**Searching sheets that contain tellurium for a target interlayer binding energy**

Among 12 sheets that contain tellurium, we search for an interlayer binding energy of 0.177 J/m², with a tolerance of 0.005 J/m². The interlayer binding energy is calculated for one candidate after another, with r2SCAN+D3(BJ) in GPAW 26.7.0.

For each candidate, the layer spacing is already known from earlier calculations. The table shows these values.

```
candidate                              form  layer spacing (Å)
Ti2PTe2             turned 180°, Te over Te            10.2892
ZnSnTe2          parallel, Te over a hollow             8.4324
Bi2Te2Se               parallel, Te over Se            11.2272
Bi2TeSe2               parallel, Se over Se            10.9618
WTeS                    parallel, S over Te             7.2353
ScSbTe3    turned 180°, Te over a deeper Te            10.4249
Bi2Te2S              turned 180°, Te over S            10.2571
HgPbTe2          parallel, Te over a hollow             8.5181
GaInTeSe               parallel, Te over In             8.4783
GaInTe2             turned 180°, Te over In             8.7621
MoTeS                turned 180°, Te over S             7.1785
HfTeSe              turned 180°, Se over Hf             6.5872
```

The choice was guided by earlier results for sheets that contain tellurium. In that group, those with a larger layer spacing mostly have a lower interlayer binding energy.

The first candidate is GaInTe2. Its interlayer binding energy comes out as 0.236 J/m². The result is above the target. The next candidate should have a larger layer spacing. We choose Bi2TeSe2, at 10.9618 Å. It gives 0.172 J/m². That matches the target of 0.177 J/m² within the tolerance. The search ends with this crystal.